Screening point defects in crystals that contain zinc by maximum gap near the Fermi level

We have 13 point defects in crystals that contain zinc. We want one whose maximum gap near the Fermi level is 4.2 eV, give or take 0.1 eV. Candidates are calculated one by one with r2SCAN+D4 in the unnamed code. From earlier calculations we have the change in volume per atom of all candidates. The table lists them.

| candidate | crystal structure | defect | change in volume (%) |
|---|---|---|---|
| ZnCdSi2P4 | I-4 | Sb-doped, cell of 40 atoms | 2.1 |
| Zn3Cd2Se4S | R3m | In-doped, cell of 40 atoms | 1.0 |
| ZnCu2SiSe4 | Pmn2_1 | 25% Cd | 1.5 |
| ZnCN2 | I-42d | Cd-doped, cell of 48 atoms | 2.0 |
| ZnO | wurtzite | 5.56% Mg | 0.0 |
| ZnAg2SiTe4 | I-4 | Ga-doped, cell of 40 atoms | 0.1 |
| MgZn6Te7 | R3m | Al-doped, cell of 42 atoms | 1.0 |
| ZnInAsSe | R3m | Cd-doped, cell of 28 atoms | 1.4 |
| Zn2In2S5 | R3m | Br-doped, cell of 36 atoms | 2.5 |
| Mg2ZnO3 | P-3m1 | Li-doped, cell of 54 atoms | −0.6 |
| ZnSe2O5 | Pbcn | N-doped, cell of 32 atoms | 0.2 |
| ZnTe | zinc blende | 12.5% Ga | 2.5 |
| Sr2ZnCu2S2O2 | I4/mmm | 25% Cl | 4.7 |

Earlier results for point defects in crystals that contain zinc show a pattern. Those with a larger change in volume per atom mostly have a smaller maximum gap near the Fermi level. This guides our choice.

1. First up is Ga-doped ZnAg2SiTe4, with a result of 1.1 eV.
2. This is below the target. Next comes Li-doped Mg2ZnO3, whose change in volume per atom is smaller: −0.6 %. It gives 4.2 eV.

The search ends here. This crystal is the one.